The question is which of 11 crystals of the Cu3Au type reaches a linear thermal expansion coefficient at 300 K of 19 ×10⁻⁶/K, within 1 ×10⁻⁶/K. Each candidate is calculated in turn, with PBEsol in VASP. The candidates and their shear modulus, as known from earlier calculations, are as follows.

| candidate | shear modulus (GPa) |
|---|---|
| Ni3Si | 118 |
| ScPd3 | 71 |
| LaTl3 | 25 |
| Ni3Pb | 72 |
| LiGa3 | 23 |
| AgRh3 | 97 |
| Ni3Ge | 99 |
| VIr3 | 238 |
| InPd3 | 49 |
| Ni3Sn | 89 |
| PdPt3 | 72 |

For crystals of the Cu3Au type, earlier results link shear modulus and linear thermal expansion coefficient at 300 K. A higher shear modulus mostly comes with a smaller linear thermal expansion coefficient at 300 K. The choice below follows this.

1. The first candidate, Ni3Ge, gives 12 ×10⁻⁶/K.
2. The last result is too low, so the search moves to a lower shear modulus. LaTl3 (25 GPa) gives 19 ×10⁻⁶/K.

This is the crystal we were looking for. No further candidate is needed.